Which pressure gives YB2 (P6/mmm) a lattice parameter c of 3.863 Å, within 0.004 Å? Calculations with BLYP in VASP 6.6.1 will tell us. Before guessing, remember that the setting can only be 0, 3, 6 and 12 GPa, because those are the runs we are able to do.

Starting with 0 GPa, the result is 3.909 Å. Here is the reasoning. The value is too high, and pressure usually shortens the lattice parameters. Following that, we pick 3 GPa and get 3.885 Å. From a linear estimate based on the last two runs, the target should be near 5.7 GPa, so the next run is at 6 GPa, the nearest available, giving 3.863 Å. Here the result is inside the tolerance, and the search is done after three runs.